## Selecting from crystals of two elements by longitudinal speed of sound

The candidates are 13 crystals of two elements. The goal is a longitudinal speed of sound of 5.0 km/s, within 0.1 km/s. Each candidate is calculated separately with SevenNet-0 in SevenNet 0.13.0.

The search uses the known mean atomic mass of each candidate, given below.

```
candidate             mean atomic mass (u)
NbMo3 (P-1)                             95
ZnO (zinc blende)                       41
Ti2V (P-6m2)                            49
Al5Ag2 (R-3m)                           50
MnAl3 (Cu3Au type)                      34
MnFe6 (C2/m)                            56
FeCo3 (P2/m)                            58
MoC (WC type)                           54
NiGe2 (fluorite)                        68
SnO2 (Pbca)                             50
Cu2Ge (antifluorite)                    67
Ni3Sn (Cu3Au type)                      74
Ta6Nb (R-3)                            168
```

For crystals of two elements, earlier results show a trend. Where the mean atomic mass is higher, the longitudinal speed of sound is mostly lower. The choice of candidates follows this trend.

The search begins with ZnO, which gives a longitudinal speed of sound of 5.7 km/s.

The target is lower than this result. The next choice is Cu2Ge, whose mean atomic mass is higher, at 67 u. It gives 4.0 km/s.

This result is too low. The next candidate therefore has a lower mean atomic mass. It is Ti2V, with a mean atomic mass of 49 u. Its result is 5.2 km/s.

The value is too high. MnFe6 is calculated next, because its mean atomic mass of 56 u is higher. The result is 4.9 km/s.

This is the crystal the search was looking for. It was found after four runs.